A crystal with a chosen Debye temperature from among crystals of space group Pm-3m that contain oxygen

We seek, among 8 crystals of space group Pm-3m that contain oxygen, a crystal with a Debye temperature of 361.03 K to within 10.00 K. Each candidate is calculated in turn with PBEsol, using Quantum ESPRESSO 7.5.

For each of the candidates, the mean nearest-neighbour distance has been determined in previous calculations. The values are as follows.

```
candidate  mean nearest-neighbour distance (Å)
Ca4Se3O                                   2.84
Mg3CdO4                                   2.20
Na8SeO3                                   2.52
Sr3CaO4                                   2.52
BaMg3O4                                   2.39
SrCa3O4                                   2.44
Ca3PbO                                    2.60
Ca3ZnO4                                   2.33
```

Earlier results for crystals of space group Pm-3m that contain oxygen show that those with a larger mean nearest-neighbour distance mostly have a lower Debye temperature. This guides the choice among the candidates.

The search starts with SrCa3O4, and the result is 584.94 K.

The value is above the target, and the next candidate is therefore Ca3PbO, whose mean nearest-neighbour distance of 2.60 Å is larger. Its result is 354.08 K.

The value lies within the tolerance, so this is the crystal the search was meant to find.